## Finding the share of Ta replaced by Ti at which Ta3Si4Ge2 (C222) reaches a target density

Calculations with PBE in GPAW were used to determine the share of Ta replaced by Ti at which Ta3Si4Ge2 (C222) attains a density of 9.8 g/cm³, within 0.2 g/cm³. Within this study, runs can be made at 0, 33.3, 66.7 and 100 % and at no other setting.

At 66.7 %, the initial calculation yields 6.6 g/cm³. A second run at 33.3 %, made because the first value was too low and the direction not yet known, yields 8.2 g/cm³. Moving further in the same direction, to 0 %, yields 9.7 g/cm³. No further settings were tried, as this value falls within the tolerance. The search thus required three runs.